I want to know at which strain along [110] under uniaxial stress the transverse strain of ZrO2 (P4_2/nmc) comes to 0.33 %, within 0.05 %. To find out, I run PET-OMat-S calculations in UPET 0.3.1. For this question, I am limited to -2, -1, +1 and +2 %.

A run at −1 % comes first, and it yields 0.23 %.

My result is too low at this point. Since a crystal that is stretched in one direction usually shrinks across it, the next setting should be −2 %. It gives 0.48 %.

The search ends without a match. −2 % and −1 % are neighbouring settings whose results bracket 0.33 %, yet both miss the tolerance. I report −1 % as the closest, at 0.23 %, and a linear interpolation puts the target near −1.4 %.